The task is to find which of 13 crystals of space group P4/mmm that contain tungsten has a density of 10.791 g/cm³, within 0.200 g/cm³. The density is calculated one candidate at a time with PBE in CP2K. The mean atomic mass of every candidate was known beforehand. Here it is:

```
candidate  mean atomic mass (u)
TaWSi2                   105.24
Nb3Co12W                  73.11
TaW2Mo                   161.15
AlW                      105.41
ReWO6                     58.26
RbWAs2F                   87.63
NbWSiC                    79.21
Al5NiW2                   70.16
WMoGe4                    95.05
TaAl2W                   104.69
WSeO2                     73.70
NbWGe4                    94.54
Nb3W                     115.64
```

The choice is guided by earlier results for crystals of space group P4/mmm that contain tungsten: in those, a higher mean atomic mass mostly came with a higher density. Starting with RbWAs2F, the calculated density is 6.553 g/cm³. Since the value falls short, the next candidate is Nb3W, whose mean atomic mass of 115.64 u is higher. The result is 11.002 g/cm³. A linear estimate from the last two runs gives a mean atomic mass of roughly 114.31 u. The nearest crystal still available is AlW (105.41 u), with a result of 11.337 g/cm³. The result for AlW moved away from the target, against the rule of thumb, so the mean atomic mass is not all that counts. The search goes on. To bring the value down, we go to a crystal with a lower mean atomic mass: WMoGe4, at 95.05 u. This gives 10.135 g/cm³. A straight line through the last two results puts the target at a mean atomic mass of about 100.70 u. Of the crystals left, TaAl2W comes nearest (104.69 u), and it gives 10.807 g/cm³. That is close enough to 10.791 g/cm³, so the search stops with this crystal.